Finding the biaxial strain in the (001) plane that gives RuO2 (rutile) a chosen density

Our task is to find the biaxial strain in the (001) plane at which RuO2 (rutile) has a density of 7.068 g/cm³, within 0.010 g/cm³. Calculations with GFN1-xTB, run in tblite 0.8.0, will answer it. We can carry out runs at -1, 0, +1 and +2 % and at no other settings.

We begin at +1 % and obtain 6.893 g/cm³. So far the value is too low. Physics gives a clear hint here: stretching a crystal usually lowers its density. Following that hint, we move to -1 % and obtain 7.074 g/cm³. That is close enough to the target of 7.068 g/cm³, so we stop. Interpolation between the runs places exactly 7.068 g/cm³ at about -0.93 %.